Tuning the volume per atom of BN (zinc blende) by share of N replaced by As

Target: a volume per atom of 13.276 Å³ (within 0.400 Å³) for BN (zinc blende). The share of N replaced by As is varied and each setting is calculated with LDA in VASP. Calculations are available only at 0, 25, 50, 75 and 100 %.

At 75 %, the starting point, the result is 11.200 Å³. This is too low, and one run does not show which way to go, so a second run is made at 25 %. It gives 7.530 Å³. The last step went the wrong way, so 100 %, on the other side, is next. It gives 13.384 Å³. The result lies within the tolerance, and the search stops here.